The aim was to find the biaxial strain in the (001) plane at which the mean nearest-neighbour distance of TlCuTe2 (I-42d) reached 2.651 Å, within 0.001 Å. Each run was an r2SCAN+SOC calculation in the unnamed code. The settings open to the runs were limited to -1.5, -1, -0.5 and 0 %.

The first run, at 0 %, gave 2.657 Å.

The value so far was too high. Since stretching a crystal usually moves its atoms apart, the next run used -0.5 %, which gave 2.654 Å.

From the last two runs, a linear estimate placed the target near -1.00 %. The closest setting that could be used was -1 %, where the value was 2.651 Å.

The run at -1 % gave 2.651 Å, close enough to 2.651 Å, so no further runs were made. The search took three runs.